Which of 11 crystals that contain selenium has a mean nearest-neighbour distance of 2.69 Å, within 0.02 Å? Candidates are calculated one by one, using PBEsol in VASP. For guidance, the mean atomic mass of each candidate, already known, is tabulated below.

```
candidate,mean atomic mass (u)
Sn5TeSe4 (C2/m),104
SrSnSe3 (P6_3/mmc),89
Cs2Se (antifluorite),115
Cd4HgSe5 (P6_3mc),105
CdSe (P6_3mc),96
VSbSe2O2 (Cmmm),60
MnSe (R-3m),67
Mg3ZnSe4 (C2/m),57
K2GaInSe4 (I-42m),72
BaZrSeO2 (P4/mmm),68
MgZnSeS (Cc),50
```

In crystals that contain selenium, earlier calculations show the mean nearest-neighbour distance tending to be larger when the mean atomic mass is higher. Candidates are chosen with this in mind.

1. The first candidate is BaZrSeO2, with a mean nearest-neighbour distance of 2.42 Å.
2. Next comes SrSnSe3, chosen for its higher mean atomic mass of 89 u because the last result was too low, and it yields 2.86 Å.
3. Since the value is too high, the search moves to a lower mean atomic mass and takes K2GaInSe4 (72 u), which yields 2.70 Å.

This crystal fits the target, and the search stops here.